## Finding the pressure that gives CaOsSeO2 (P4/mmm) the change in volume per atom I want

Which pressure brings the change in volume per atom of CaOsSeO2 (P4/mmm) to -7.35 %, within 0.30 %, can be answered with MACE-MPA-0 calculations in MACE, and that is what was done here. Runs are only possible at 3, 6, 9 and 12 GPa, so the answer has to come from one of those settings.

The search begins at 3 GPa, which gives -4.86 %. The first run used the setting at the very end of the range, and its result was too high, so the search continued with the settings on the only side left, beginning with 9 GPa. It gave -9.26 %. A straight line through the last two runs reaches the target at about 6.4 GPa. The nearest available setting is 6 GPa, which gives -7.34 %. The result is within the tolerance, which ends the search after three runs.